This exercise looks for a maximum zone-centre phonon frequency without LO shift of 674.36 cm⁻¹, within 20.00 cm⁻¹, among 13 crystals that contain gallium. Candidates are run one after the other with PET-OMAD-S in UPET. Previous calculations provide the bulk modulus of each candidate. The table lists them.

```
candidate  structure  bulk modulus (GPa)
Al2GaAs3        P3m1                  66
GaAl3As4       P-43m                  66
GaAgTeSe        P3m1                  66
GaCu6Sn         Pmm2                 124
Sc5GaN6        P-6m2                 166
NaLi2Ga2      I4/mmm                  24
GaIn3P4        P-4m2                  69
Ga3In5Te8         C2                  23
Ga3InP4        I-42m                  75
YGa2Pd          Cmmm                  93
LiGaO2          R-3m                 131
Ga2CdTe4         I-4                  29
Al2GaBN4        P3m1                 213
```

Among crystals that contain gallium, a higher bulk modulus has mostly gone with a higher maximum zone-centre phonon frequency without LO shift in earlier results. The search uses this to choose candidates.

For Ga2CdTe4, the first candidate, the calculation gives 216.28 cm⁻¹.

The result falls short of the target. We pick a crystal with a higher bulk modulus, LiGaO2 at 131 GPa, and obtain 567.28 cm⁻¹.

The last two results, joined by a straight line, point to a bulk modulus near 162 GPa. Running Sc5GaN6, whose bulk modulus of 166 GPa is the nearest among those left, gives 675.74 cm⁻¹.

The result matches the target of 674.36 cm⁻¹, so this is the crystal sought. The search ends after three runs.